The question here is at which biaxial strain in the (001) plane the density of Ta3Mo (P4/mmm) reaches 15.60 g/cm³, within 0.01 g/cm³, and we answer it with EAM calculations in LAMMPS 22 Jul 2025. Keep in mind, though, that runs are possible at -2.25, -1.5, -0.75 and 0 % and nowhere in between.

The first run is at 0 %, and it comes out at 15.33 g/cm³.
What we have so far is too low. Physics helps here: stretching a crystal usually lowers its density. Following that, the next setting is -1.5 %, and it gives 15.51 g/cm³.
A straight line through the last two runs reaches the target at about -2.25 %. The nearest setting we can use is -2.25 %, and it gives 15.60 g/cm³.
So we have hit the target of 15.60 g/cm³ within the tolerance, and it took three runs in total.